For BiIO (single layer), the biaxial strain in its plane is varied until the electron affinity is 4.83 eV within 0.02 eV. Each run is an r2SCAN calculation in GPAW 26.7.0. Possible settings: 0, +0.75, +1.5 and +2.25 % only.

The first run, at 0 %, gives 4.71 eV. +1.5 % comes next, because the first run, made at an extreme setting, gave too low a value and left settings on one side only. Result: 4.96 eV. Drawing a straight line through the last two results puts the target near +0.72 %. Next run at +0.75 %, the nearest available, gives 4.84 eV. Close enough to 4.83 eV, and the search stops here.

Full run list, in order:

| strain (%) | electron affinity (eV) |
|---|---|
| 0 | 4.71 |
| 1.5 | 4.96 |
| 0.75 | 4.84 |